Using VASP with LDA, we calculate the density of 13 crystals that contain silicon one at a time, until one reaches 5.1 g/cm³ within 0.2 g/cm³.

Below, every candidate appears with its known mean atomic mass.

| candidate | mean atomic mass (u) |
|---|---|
| Hf4TiSi2SnO16 (P-4m2) | 49.70 |
| Si6GeSn2C7 (P3m1) | 35.16 |
| SrSi6 (Cmcm) | 36.59 |
| Si5Ge3 (Amm2) | 44.79 |
| TaSi (P6_3/mmc) | 104.52 |
| ZrSi3O8 (R3m) | 25.29 |
| HfSi2 (P6/mmm) | 78.22 |
| SiGePb2O8 (C2/m) | 53.59 |
| Si3Sb4 (P6_3/m) | 81.61 |
| ZnSiN2 (Ima2) | 30.37 |
| ZrBeSi (P6_3/mmc) | 42.77 |
| SiGe5Sn2 (I-4) | 78.58 |
| WSiGe (Cmcm) | 94.85 |

Guiding the search is a trend seen earlier in crystals that contain silicon, whose members with a higher mean atomic mass mostly show a higher density.

1. We start with ZrSi3O8, which gives 2.1 g/cm³.
2. Since the result falls short, the next pick has a higher mean atomic mass: SiGePb2O8 at 53.59 u, yielding 8.1 g/cm³.
3. A straight line through the last two results puts the target at a mean atomic mass of about 39.44 u. Of the candidates left, SrSi6 comes nearest with 36.59 u, and it gives 3.3 g/cm³.
4. The linear estimate from the last two results is a mean atomic mass of about 42.97 u. ZrBeSi, with 42.77 u, is nearest among those left and gives 5.1 g/cm³.

That matches the target of 5.1 g/cm³, and the search among crystals stops here.